Which strain along [111] under uniaxial stress brings the minimum direct gap of MgO (rock salt) to 4.529 eV, within 0.020 eV? WC calculations in GPAW 26.7.0 give the answer. We can run at 0, +0.75, +1.5 and +2.25 % only.

Starting at 0 % gives 4.630 eV. Because the first run already sits at the end of the available range and its result is too high, the search continues on the one remaining side with +0.75 %, which yields 4.557 eV.

The last step went the right way but not far enough, so the next run goes further, to +2.25 %: 4.401 eV. The results at +0.75 % and +2.25 % bracket the target. The next run, at +1.5 %, gives 4.481 eV. The target of 4.529 eV falls between the results for +0.75 % and +1.5 %, and neither is close enough. The best available is +0.75 %, with 4.557 eV. Interpolating linearly between the two gives about +1.03 %.

The table lists every run from this page in the order it was made.

\begin{tabular}{lr}
\hline
strain (\%) & minimum direct gap (eV) \\
\hline
0 & 4.630 \\
0.75 & 4.557 \\
2.25 & 4.401 \\
1.5 & 4.481 \\
\hline
\end{tabular}